The task is to find, among 11 crystals that contain aluminium, one with a Debye temperature of 711 K (within 20 K). Candidates are calculated one by one using r2SCAN in the unnamed plane-wave code. Here is the mean nearest-neighbour distance of each candidate, from earlier calculations.

```
candidate   structure  mean nearest-neighbour distance (Å)
Al4GaInN6          Cm                                 1.91
Al6AsN5          P31m                                 1.94
TiAl3          I4/mmm                                 2.74
Al3InO6            R3                                 1.89
AlIn3N4         P-43m                                 2.01
AlGaSbP        P222_1                                 2.47
Al5AsN4           I-4                                 1.95
Al2GaIn3N6       P31m                                 1.96
Al3CuAg          P3m1                                 2.50
InAlN2           P3m1                                 1.97
Sc4Al3Ru        Im-3m                                 2.88
```

Among crystals that contain aluminium, a larger mean nearest-neighbour distance has mostly gone with a lower Debye temperature in earlier results. That guides the choice here. Candidate one is Al2GaIn3N6, which gives 518 K. The result is too low. We move to Al3InO6, whose mean nearest-neighbour distance is smaller at 1.89 Å, and get 770 K. By a linear estimate, the target needs a mean nearest-neighbour distance of about 1.91 Å. Among the remaining crystals, Al4GaInN6 is closest at 1.91 Å. Its result is 719 K. That matches 711 K within the tolerance, so this is our crystal.